## Finding a crystal with a given mean nearest-neighbour distance among crystals that contain oxygen

The target is a mean nearest-neighbour distance of 1.44 Å, with a tolerance of 0.01 Å, and the candidates are 15 crystals that contain oxygen. Their mean nearest-neighbour distance is calculated one by one with PBEsol in VASP. Each candidate's mean atomic mass is known from the outset and is listed below.

<table>
<tr><th>candidate</th><th>structure</th><th>mean atomic mass (u)</th></tr>
<tr><td>ZrGeO4</td><td>C2/m</td><td>38.0</td></tr>
<tr><td>SnPbO3</td><td>I4/mcm</td><td>74.8</td></tr>
<tr><td>GaInBi2O6</td><td>R3</td><td>69.8</td></tr>
<tr><td>VWO5</td><td>Pmn2_1</td><td>45.0</td></tr>
<tr><td>Sm2O3</td><td>P-3m1</td><td>69.7</td></tr>
<tr><td>HfSnPb2O6</td><td>R3m</td><td>80.8</td></tr>
<tr><td>RbW2O6</td><td>Fm-3m</td><td>61.0</td></tr>
<tr><td>ZrHf2SiO8</td><td>I-4</td><td>50.4</td></tr>
<tr><td>BaCuPbO4</td><td>I4mm</td><td>67.4</td></tr>
<tr><td>Sr2TiCrO6</td><td>P4/mmm</td><td>37.1</td></tr>
<tr><td>AlGa3O6</td><td>R32</td><td>33.2</td></tr>
<tr><td>Y4ZnN4O</td><td>P-43m</td><td>49.3</td></tr>
<tr><td>TiRuO3</td><td>R3c</td><td>39.4</td></tr>
<tr><td>SrNbO3</td><td>Imma</td><td>45.7</td></tr>
<tr><td>ScHO2</td><td>Pa-3</td><td>19.5</td></tr>
</table>

The choice was guided by a trend seen in earlier results for crystals that contain oxygen, namely that a higher mean atomic mass mostly comes with a larger mean nearest-neighbour distance.

The search begins with SrNbO3, for which the calculation gives 2.14 Å. The value exceeds the target, and the search therefore moves to a lower mean atomic mass. For ScHO2, with a mean atomic mass of 19.5 u, the result is 1.44 Å. This crystal therefore meets the target of 1.44 Å, and no further candidates need to be examined.